This section determines the pressure at which MgH2 (rutile) has a minimum direct gap of 4.852 eV, to within 0.020 eV, using PW91 calculations in VASP 6.6.1. Only a fixed set of settings could be run, namely 0, 2.5, 5 and 7.5 GPa.

The starting point was 0 GPa, where the value came out as 4.606 eV.

At the extreme setting used first, the result came out too low. This left settings on one side only, and the following run, at 5 GPa, gave 4.845 eV. Since this value lies within the tolerance, no further runs were needed, and the search took two runs in total.